## Searching crystals of four elements for a given maximum zone-centre phonon frequency without LO shift

Which of 13 crystals of four elements has a maximum zone-centre phonon frequency without LO shift of 388 cm⁻¹, within 20 cm⁻¹? This is answered by calculating the maximum zone-centre phonon frequency without LO shift of one candidate at a time, with MACE-MPA-0 in MACE 0.3.16. Below, the candidates are listed with their mean atomic mass, which did not need to be calculated for the search.

\begin{tabular}{lrr}
\hline
candidate & structure & mean atomic mass (u) \\
\hline
ScNiPtSi2 & I4mm & 71 \\
TaWSiC & C2/m & 101 \\
RbLaPdO3 & Imm2 & 63 \\
Y2MnNiO6 & P-6m2 & 39 \\
Co2NiRuGe4 & Pm & 71 \\
CrAgWS4 & P2/m & 67 \\
ScAlBi2O6 & Imm2 & 59 \\
Sr2SnBiP2 & P4mm & 94 \\
CsCaI2Cl & P4/mmm & 92 \\
MgAg2SiO4 & I-4 & 42 \\
Sc2GaInN4 & I4/mmm & 41 \\
Ti3Co3SiGe2 & P-62m & 55 \\
Sc2CdSi2O8 & P-3c1 & 30 \\
\hline
\end{tabular}

Within crystals of four elements, previous results show an opposite trend between the two properties: as the mean atomic mass increases, the maximum zone-centre phonon frequency without LO shift mostly decreases. The next candidate is chosen with this in mind.

The first candidate is Sr2SnBiP2, and its maximum zone-centre phonon frequency without LO shift comes out as 318 cm⁻¹. That is below the target. The next candidate therefore has a lower mean atomic mass: CsCaI2Cl, at 92 u, which gives 230 cm⁻¹. With CsCaI2Cl, the result went the wrong way. This shows that the mean atomic mass is not the only factor, and the search continues from here. To bring the result up, the search picks a crystal with a lower mean atomic mass: Co2NiRuGe4 (71 u). It gives 258 cm⁻¹. To bring the result up, the search picks a crystal with a lower mean atomic mass: Ti3Co3SiGe2 (55 u). It gives 402 cm⁻¹. The search stops here, since this crystal is the one that was looked for.